The lattice parameter a of LaGa2Ni (Cmmm) is to be brought to 4.056 Å, within 0.007 Å, by adjusting the pressure. All runs use PBEsol in VASP. The runs were restricted to 0, 3, 6, 9 and 12 GPa, and no other settings can be evaluated.

The run at 0 GPa returns 4.203 Å. At this stage the result is too high. It is known that pressure usually shortens the lattice parameters. The search therefore moves to 6 GPa, where the value is 4.122 Å. A straight line through the last two runs reaches the target at about 10.9 GPa. The nearest available setting, 12 GPa, gives 4.058 Å. This lies within the tolerance, and the search ends here.